For Te (P3_121), the aim was to find the pressure at which the lattice parameter a came to 4.389 Å, to within 0.009 Å. This was done by calculations with HSE06, using VASP. Only the settings 0, 0.5, 1, 1.5 and 2 GPa were open to calculation.

A first run was made at 0 GPa. It gave 4.645 Å. Because pressure usually shortens the lattice parameters, and the value up to this point was too high, 1 GPa was taken as the next setting. It yielded 4.468 Å. A straight line through the last two runs reached the target at about 1.45 GPa. The nearest available setting was 1.5 GPa, which gave 4.413 Å. The last step had gone the right way but not far enough, so the next run went further, to 2 GPa, and gave 4.367 Å. The search ended without success. Between the neighbouring settings 1.5 GPa and 2 GPa the result crossed the target of 4.389 Å, but both values lay outside the tolerance. The nearer of the two was 2 GPa, at 4.367 Å, and a straight line between them gave about 1.76 GPa for the target.

The entries in the table below follow the sequence in which the calculations were performed.

| pressure (GPa) | a (Å) |
|---|---|
| 0 | 4.645 |
| 1 | 4.468 |
| 1.5 | 4.413 |
| 2 | 4.367 |